Finding the strain along [111] under uniaxial stress that gives CaO (rock salt) a chosen uniaxial stress

I tried to determine the strain along [111] under uniaxial stress at which CaO (rock salt) reaches a uniaxial stress of 2.76 GPa, allowing a deviation of 0.30 GPa. All runs were done with PET-MAD-S 1.6+D3(BJ) in UPET 0.3.1. The settings available to me were -1.6, -0.8, +0.8 and +1.6 %, and no others.

For a starting point I chose −0.8 %. This gave −1.51 GPa. Because more stretching needs more tensile stress, and my value was too low, I tried +0.8 % next and obtained 1.42 GPa. A linear estimate from the last two runs put the target at about +1.53 %. I could not use that value exactly, so I ran +1.6 % instead and obtained 2.93 GPa. That is close enough to the target of 2.76 GPa, and the search ended after three runs.

For reference, the table gives each of these runs in the sequence I ran them.

```
strain (%),uniaxial stress (GPa)
-0.8,-1.51
0.8,1.42
1.6,2.93
```